The question for ScBP2 (Amm2) is at which pressure its lattice parameter c reaches 5.31 Å, within 0.01 Å. We answer it with PET-OMAD-S calculations in UPET 0.3.1. The calculations can only be run at the following settings: 0, 4, 8 and 12 GPa.

Our first run is at 12 GPa. It gives 5.14 Å. As pressure usually shortens the lattice parameters, and the present value is too low, the search moves towards 4 GPa. With this setting we obtain 5.31 Å. This result is close enough to the target of 5.31 Å, and the search stops after two runs.